We calculate the elastic constant C44 of 12 crystals that contain oxygen one by one with SevenNet-l3i5 in SevenNet until one lands within 3.0 GPa of 58.6 GPa. We already know the formation energy of each candidate from earlier calculations, listed here.

| candidate | structure | formation energy (eV/atom) |
|---|---|---|
| NaTi2BiO6 | P4/mmm | -2.382 |
| Tl3As5O9 | P31m | -1.109 |
| Rb3As5O9 | P31m | -1.441 |
| BaHf2SnO6 | P4/mmm | -2.899 |
| Gd8SeS3O8 | P-3m1 | -3.130 |
| LiHf2BiO6 | R3 | -2.700 |
| ZrSnO3 | R3m | -2.416 |
| Ga2InBiO6 | R3 | -1.542 |
| Li2PbTeO6 | R3 | -1.320 |
| ScGa3Cu4O8 | P-3m1 | -1.575 |
| Ba2ScTaO6 | P4/mmm | -3.128 |
| ZnCdO2 | R3m | -1.170 |

Earlier results for crystals that contain oxygen show that a higher formation energy mostly goes with a lower elastic constant C44. This guides the choice of the next candidate.

Starting with Ga2InBiO6, we obtain 50.8 GPa.

That is too low, so the next candidate has a lower formation energy: ScGa3Cu4O8, at -1.575 eV/atom. It gives 27.2 GPa.

Against expectation, ScGa3Cu4O8 shifts the result away from the target. We conclude that formation energy alone does not control it and continue. To raise the value, we pick a crystal with a lower formation energy, ZrSnO3 at -2.416 eV/atom. It gives 30.9 GPa.

Below target. Next comes Gd8SeS3O8, with a lower formation energy (-3.130 eV/atom), and the result is 57.5 GPa.

This crystal meets the target of 58.6 GPa, so the search ends after four runs.